## Minimum direct gap of crystals that contain sulfur: locating a target value

Problem: which of 11 crystals that contain sulfur has a minimum direct gap of 2.864 eV, within 0.080 eV? The minimum direct gap is calculated with LDA in Quantum ESPRESSO 7.5, one candidate at a time. The crystal structures had been relaxed with PBEsol beforehand.

The mean atomic mass is already known for each candidate and is listed below.

```
candidate   structure  mean atomic mass (u)
Zn4Se3S            Pm                 66.31
ZrP2S6           Fdd2                 38.39
Zn4CdS5           R3m                 53.42
SrAgSF         P4/nmm                 61.64
Mg2Zn2SeS3       P3m1                 44.32
Cs2S3          Cmc2_1                 72.40
KHS            P2_1/m                 24.06
RbHS           P2_1/m                 39.51
Y2GaInS6        P-6m2                 55.47
Li2ZnSiS4         I-4                 29.45
NaHS           P2_1/m                 18.69
```

The choice is guided by earlier results for crystals that contain sulfur: in these, a higher mean atomic mass mostly comes with a smaller minimum direct gap. The search begins with Cs2S3, which gives 1.294 eV. Too low, so a lower mean atomic mass is chosen: RbHS, at 39.51 u. Result: 2.823 eV. This is the crystal that was looked for. The search took two runs.